We searched 11 films that contain germanium for an ionisation energy of 6.18 eV (within 0.10 eV). The ionisation energy of each candidate was computed in turn with r2SCAN in the unnamed code. We start from the band gap values of the candidates, which earlier calculations have already provided.

<table>
<tr><th>candidate</th><th>crystal structure</th><th>film</th><th>band gap (eV)</th></tr>
<tr><td>Ge2SnO6(001)</td><td>C2/c</td><td>7.9 Å</td><td>1.617</td></tr>
<tr><td>Si2Ge3Sn(11-20)</td><td>P3m1</td><td>8.0 Å, H-capped</td><td>1.415</td></tr>
<tr><td>Al8SiGeC4(11-20)</td><td>–</td><td>7 Å, Ge at the surface</td><td>0.461</td></tr>
<tr><td>In2Ge2O7(110)</td><td>C2/m</td><td>5.2 Å</td><td>2.352</td></tr>
<tr><td>TiPtGe(110)</td><td>half-Heusler</td><td>4.2 Å</td><td>0.234</td></tr>
<tr><td>Sc2GeTe3Se(010)</td><td>Imm2</td><td>14.5 Å</td><td>0.468</td></tr>
<tr><td>Ge3Sn(11-20)</td><td>P3m1</td><td>6.2 Å, H-capped</td><td>2.016</td></tr>
<tr><td>BaLi2GeS4(100)</td><td>I-42m</td><td>16.7 Å</td><td>2.529</td></tr>
<tr><td>BaAlGeF(101)</td><td>P4/nmm</td><td>3.9 Å</td><td>1.032</td></tr>
<tr><td>GeSn3C2(11-20)</td><td>P3m1</td><td>7.6 Å</td><td>0.438</td></tr>
<tr><td>Si3GeSnC3(11-20)</td><td>P3m1</td><td>6.7 Å</td><td>0.615</td></tr>
</table>

Earlier work on films that contain germanium shows that their band gap and ionisation energy mostly rise together: a larger band gap tends to mean a higher ionisation energy. This informs our choice. The search starts with GeSn3C2(11-20), which gives 4.59 eV. Being below the target, this calls for a candidate with a larger band gap. Si2Ge3Sn(11-20), at 1.415 eV, gives 4.67 eV. The result falls short of the target, which points to a larger band gap. We therefore take In2Ge2O7(110) (2.352 eV) and obtain 7.76 eV. A straight line through the last two results puts the target at a band gap of about 1.873 eV. Of the candidates left, Ge3Sn(11-20) comes nearest, with 2.016 eV, and it gives 5.10 eV. At this point the search ends without a match. Going by the results so far and the rule that guided the search, the crystal we are looking for should have a band gap between 2.016 eV and 2.352 eV, yet none of the untried candidates falls in that range. The closest we came was Ge3Sn(11-20), with 5.10 eV.